Which of the crystals of space group Fmmm has the wanted transverse speed of sound

Target: a transverse speed of sound of 1.50 km/s, within 0.10 km/s, among 15 crystals of space group Fmmm. Candidates are computed in turn with MACE-MPA-0 in MACE.

From earlier calculations, the candidates have the following volumes per atom:

```
candidate      volume per atom (Å³)
Nb2W3                        16.840
CoMo2                        13.927
ScTaFe                       16.594
K5Sr2P3                      33.004
CsSnPbBr5                    37.489
AlW2                         15.448
CsSnPbCl5                    33.401
ZrSi4GeSn2O16                10.105
Ta2Al9W                      14.957
TiTa2Al9                     15.360
Pd2SeO                       16.824
Hf2W                         19.756
HfTaSi                       17.338
Cs3Rb3Br2O2                  37.076
CoNiB                         8.677
```

Earlier results for crystals of space group Fmmm show that a larger volume per atom mostly goes with a lower transverse speed of sound, which guides the choice. AlW2 comes first. Its transverse speed of sound is 2.43 km/s. The result is too high. Next comes Hf2W, whose volume per atom is larger (19.756 Å³). It gives 1.54 km/s. This crystal fits the target, so the search stops here.